Finding a crystal with a set Fermi velocity among crystals that contain iridium

Which of 13 crystals that contain iridium has a Fermi velocity of 3.994 ×10⁵ m/s, to within 0.200 ×10⁵ m/s? We calculate the Fermi velocity with vdW-DF-cx in SIESTA, one candidate at a time.

Earlier calculations have already provided the volume per atom for all candidates. They are collected in the following table.

```
candidate              volume per atom (Å³)
TaIrWMo (F-43m)                        15.8
TaIr3 (Cu3Au type)                     14.8
CuIr (P4/mmm)                          13.1
Co2AgIr (P4/mmm)                       13.1
AlIr (CsCl type)                       13.6
RhIr (P4/mmm)                          13.9
NbIr (P4/mmm)                          15.7
LiIn2Ir (Heusler)                      17.2
HfIr3 (Cu3Au type)                     15.2
CuIr (R-3m)                            13.0
NiIrSi (half-Heusler)                  14.0
PdIrO2 (R-3m)                          12.5
InCuAgIr (Pmmm)                        15.6
```

A useful guide comes from earlier results for crystals that contain iridium. Those with a larger volume per atom mostly have a higher Fermi velocity, so we pick candidates with this in mind.

The first candidate is TaIr3, and its Fermi velocity comes out as 6.175 ×10⁵ m/s. The result is above the target. We therefore try CuIr (P4/mmm), with a smaller volume per atom of 13.1 Å³, and obtain 3.374 ×10⁵ m/s. A straight line through the last two results puts the target at a volume per atom of about 13.5 Å³. Among the crystals left, AlIr comes nearest, with 13.6 Å³, and it gives 4.012 ×10⁵ m/s. The search is finished, since this crystal comes close enough to 3.994 ×10⁵ m/s. It took three runs.